One candidate at a time, MACE-MPA-0 calculations in MACE 0.3.16 give the substitution energy of 8 manganese-doped crystals that contain platinum until one reaches −0.741 eV, within 0.040 eV.

Earlier calculations give the change in volume per atom of each candidate:

\begin{tabular}{lrrr}
\hline
candidate & crystal structure & defect & change in volume (\%) \\
\hline
FeNiPt2 & P4/mmm & Mn-doped, cell of 32 atoms & 0.32 \\
Ni5Pt3Si8 & Pm & Mn-doped, cell of 32 atoms & 0.04 \\
FePt3 & P4/mmm & Mn-doped, cell of 32 atoms & 0.27 \\
PtTe & NiAs type & Mn-doped, cell of 32 atoms & 0.17 \\
Cu3Pt & Cu3Au type & Mn-doped, cell of 32 atoms & 0.53 \\
Ni3Pt2 & C2/m & Mn-doped, cell of 30 atoms & 0.58 \\
TiPt3 & Cu3Au type & Mn-doped, cell of 32 atoms & -0.27 \\
Al3Cu2PtIr2 & Cmm2 & Mn-doped, cell of 32 atoms & -0.07 \\
\hline
\end{tabular}

The choice rests on earlier results for manganese-doped crystals that contain platinum. There, the substitution energy is mostly lower where the change in volume per atom is larger. Starting with Mn-doped FePt3 gives −0.638 eV. The last result is above the target, so the search moves to a larger change in volume per atom. Mn-doped FeNiPt2, with 0.32 %, gives −0.428 eV. Against the tendency, Mn-doped FeNiPt2 landed further from the target. Clearly change in volume per atom alone does not decide. To bring the value down, the next candidate has a larger change in volume per atom: Mn-doped Cu3Pt (0.53 %). It returns −0.345 eV. The rule of thumb fails for Mn-doped Cu3Pt, whose result drifted from the target. More than change in volume per atom is at work. To bring the value down, the next candidate has a larger change in volume per atom: Mn-doped Ni3Pt2 (0.58 %). It returns −0.767 eV. This is the crystal that was looked for.